Objective: one of 9 crystals of space group P-3m1 with a volume per atom of 18.696 Å³, to within 0.600 Å³. Method: PET-MAD-S 1.6 in UPET, one candidate per run.

The candidates and their known mean atomic mass:

| candidate | mean atomic mass (u) |
|---|---|
| HfTa2N3 | 97.07 |
| InAg3 | 109.61 |
| SrHfBr2 | 106.48 |
| Pb3TeS2 | 135.55 |
| Cu9Au2Pt | 96.74 |
| InAuPd2 | 131.16 |
| LaY2Cd3 | 108.99 |
| Pb3Se2S | 135.27 |
| Sn3SeS2 | 83.20 |

For crystals of space group P-3m1, a larger volume per atom is mostly found together with a higher mean atomic mass, according to earlier results. Candidates are chosen accordingly.

The search starts with Cu9Au2Pt: 12.878 Å³. The result is too low. Next is a crystal with a higher mean atomic mass: InAg3, with 109.61 u. It gives 18.878 Å³. With this result, the crystal matching the target of 18.696 Å³ is found.